Biaxial strain in the plane normal to [001] required for a target volume per atom of ZnSe (zinc blende)

The biaxial strain in the plane normal to [001] is sought at which ZnSe (zinc blende) has a volume per atom of 24.14 Å³ within 0.04 Å³. Each run is a PBE calculation in the unnamed plane-wave code. The choice of setting is restricted to -3, -2.5, -2, -1.5, -0.5, 0, +0.5, +1, +1.5, +2, +2.5 and +3 %.

A first run at -2 % yields 23.12 Å³. Because stretching a crystal usually gives it more volume, a value that is too low calls for a move to +0.5 %. That setting gives 23.65 Å³. The last two runs, joined by a straight line, reach the target at about +2.81 %. The run at +3 %, the nearest setting, yields 24.12 Å³. The target 24.14 Å³ is met within the tolerance, which ends the search after three runs.